This search asks which thickness of a film with (11-20) faces gives BN (wurtzite) a minimum direct gap of 3.98 eV, within 0.04 eV. The calculations are done with PBEsol in Quantum ESPRESSO. Structural relaxation was done in a separate step with PBE, ahead of these calculations. Runs can be done at 3.8, 5.1, 6.4 and 7.7 Å, but not at any setting in between or beyond.

The first run, at 3.8 Å, gives 2.66 eV.

The first run used the setting at one end of the range, and its value came out too low. That leaves only settings on one side, so the next run uses 6.4 Å. It gives 3.95 eV. That falls close enough to 3.98 eV, and the search is done.